This brief looks for the pressure at which Sr2ZrTiO6 (Amm2) has a density of 4.982 g/cm³, to within 0.010 g/cm³. The calculations use PET-OMat-S and are run with UPET 0.3.1. For reference, the available settings are 0, 2, 4, 6 and 8 GPa, and no others.

The first run, at 8 GPa, gives 5.269 g/cm³.

The current value is too high. From physics, pressure raises the density, so the search steps to 4 GPa. This gives 5.137 g/cm³.

A linear estimate from the last two runs puts the target near −0.7 GPa. The closest setting that can be used is 0 GPa, and it gives 4.985 g/cm³.

This falls within the tolerance, so the search is complete.